Finding the crystal among crystals of space group R3m that contain sulfur with the wanted effective hole mass

The aim here is to find, among 10 crystals of space group R3m that contain sulfur, one with an effective hole mass of 0.28 mₑ to within 0.01 mₑ. Each candidate gets its own PBE+D3 calculation in CP2K, one after the other. From previous calculations we know the band gap for every candidate. Here they are:

```
candidate	band gap (eV)
CuCSN	2.11
HgPbS2	0.54
Al2SeS	1.29
Zn3Cd5SeS7	1.13
Cd2SeS	0.65
In2SeS	0.45
AuSbSeS	0.46
GaInS2	0.83
Sb2Te2S	0.41
BiSb3S6	0.30
```

Among crystals of space group R3m that contain sulfur, a larger band gap has mostly gone with a larger effective hole mass in earlier results, so that is our guide here.

1. Our first calculation, for AuSbSeS, gives 0.53 mₑ.
2. That is too high, so we moved to a crystal with a smaller band gap: BiSb3S6, at 0.30 eV. It gives 0.28 mₑ.

So this is the crystal we were looking for, and the search ends after two runs.